At what pressure is the elastic constant C11 of MgAg (CsCl type) equal to 102.7 GPa, within 2.0 GPa? PBEsol calculations in VASP 6.6.1 give the answer. Runs are possible only at the following settings: 0, 2.5, 5 and 10 GPa.

First run: 0 GPa, result 91.0 GPa.

Starting at the extreme setting left a value that is too low. Every remaining setting lies on one side. The next run uses 2.5 GPa and gives 103.8 GPa.

The result lies within the tolerance, so no further run is needed.

Interpolation puts the exact value of 102.7 GPa at about 2.29 GPa.